## Picking out one of the crystals that contain boron by its formation energy

Suppose we want a crystal with a formation energy of −0.7254 eV/atom, give or take 0.0700 eV/atom, among 15 crystals that contain boron. We calculate the formation energy of the candidates one by one with r2SCAN, using the unnamed plane-wave code.

We begin with what earlier calculations tell us: the mean nearest-neighbour distance of every candidate, shown in the table below.

```
candidate,structure,mean nearest-neighbour distance (Å)
AlBP2,C2/m,2.0196
AlB3AsN3,P3m1,1.7123
NiPdB,P4/mbm,2.1157
Al2CoB6,R-3m,1.9301
Ni2B,I4/mcm,2.1109
GaB5Sb2As4,Cm,2.1400
AgSnBO4,I-4,1.6681
GaB6As,C2,1.8160
Ga2InBN4,P3m1,1.8224
Ga2InBAs4,P3m1,2.3427
GaBP2,P-3m1,2.1938
WMoB,P3m1,2.1628
VCrB4,Pmma,1.9038
FeNiB2,Pmn2_1,1.9539
BaCaRuBO6,F-43m,1.9732
```

Among crystals that contain boron, earlier results show that the formation energy is mostly higher when the mean nearest-neighbour distance is larger. This guided which candidate we tried.

1. We start with GaB6As. Its formation energy is 0.0044 eV/atom.
2. This is too high, so we next take a crystal with a smaller mean nearest-neighbour distance: AgSnBO4, whose mean nearest-neighbour distance is 1.6681 Å. It gives −1.5818 eV/atom.
3. A linear estimate from the last two results points to a mean nearest-neighbour distance of roughly 1.7480 Å. Among the crystals not yet calculated, AlB3AsN3 is nearest at 1.7123 Å, and we obtain −0.7654 eV/atom.

This crystal fulfils the target of −0.7254 eV/atom. It is the one we were looking for, found after three runs.